Matching a set minimum direct gap within crystals of space group Pnma

Which of these 13 crystals of space group Pnma has a minimum direct gap of 2.1 eV, within 0.2 eV? We find out by calculating one candidate after another with PBE0@PBE in GPAW 26.7.0. Structure relaxation was done separately, with PBE. Known beforehand, the mean atomic mass of the candidates:

| candidate | mean atomic mass (u) |
|---|---|
| BiSeCl | 107.8 |
| CaH2 | 14.0 |
| SnS | 75.4 |
| Li2HClO | 13.3 |
| SrF2 | 41.9 |
| PbF2 | 81.7 |
| Li2HIO | 31.6 |
| CsPbCl3 | 89.3 |
| LaInO3 | 60.3 |
| CdSnO3 | 55.8 |
| GeF2 | 36.9 |
| PbCO3 | 53.4 |
| SrSnO3 | 50.9 |

Earlier results for crystals of space group Pnma show that those with a higher mean atomic mass mostly have a smaller minimum direct gap. That guides the choice here.

Starting with SrSnO3, we get a minimum direct gap of 3.8 eV. Above target. Next is SnS, with a higher mean atomic mass of 75.4 u. Result: 2.2 eV. That fits, so the search stops with this crystal after two runs.